Which of 12 crystals that contain carbon has a minimum direct gap of 1.730 eV, to within 0.100 eV? Calculations with PBEsol in VASP, one candidate at a time, answer this.

Earlier calculations provide the mean nearest-neighbour distance for every candidate, shown here.

| candidate | mean nearest-neighbour distance (Å) |
|---|---|
| K2BiPCO7 (P2_1/m) | 1.700 |
| Si3C3N8 (P-6) | 1.538 |
| Y2C3N6 (C2/m) | 1.426 |
| CuBiC2O6 (R-3) | 1.497 |
| TiCO4 (P6_3mc) | 1.445 |
| TiSiC2 (Cm) | 1.927 |
| ZnGeCS (Pmm2) | 2.061 |
| Y3CF5 (P-62m) | 2.258 |
| MgCO3 (R-3c) | 1.454 |
| LiGaC (P6_3/mmc) | 2.193 |
| SiGe2C3 (P3m1) | 1.810 |
| Al2CS (P-4m2) | 2.067 |

Among crystals that contain carbon, a larger mean nearest-neighbour distance has mostly gone with a smaller minimum direct gap in earlier results. We use this to choose the next candidate.

Starting with Si3C3N8, the result is 2.402 eV. The result is too high. Choosing a larger mean nearest-neighbour distance, we take K2BiPCO7, whose mean nearest-neighbour distance is 1.700 Å, and get 3.945 eV. The result for K2BiPCO7 has moved away from the target, against the rule of thumb, so the mean nearest-neighbour distance is clearly not all that counts. The search continues. Since the value is too high, a crystal with a larger mean nearest-neighbour distance comes next. That is Y3CF5, at 2.258 Å, and it yields 1.292 eV. The last two results, taken on a straight line, reach the target at a mean nearest-neighbour distance of approximately 2.166 Å. The candidate closest to this value is LiGaC (2.193 Å), for which the result is 1.707 eV. This is the crystal we were looking for, so the search ends here.